PbZrO3 (P4mm): volume per atom against biaxial strain in the (001) plane

Aim: find the biaxial strain in the (001) plane at which PbZrO3 (P4mm) has a volume per atom of 14.49 Å³ (tolerance 0.01 Å³). Method: PET-MAD-S 1.6, run in UPET. We are restricted to -2.25, -1.5, -0.75 and 0 %. Any other setting cannot be run.

At 0 % the result is 14.60 Å³. -1.5 % next, because the value is too high and stretching a crystal usually gives it more volume. Result: 14.41 Å³.

From a linear estimate the target lies at about -0.87 %. The run at -0.75 %, as near as is available, gives 14.50 Å³. Inside the tolerance, so search finished. Total: three runs.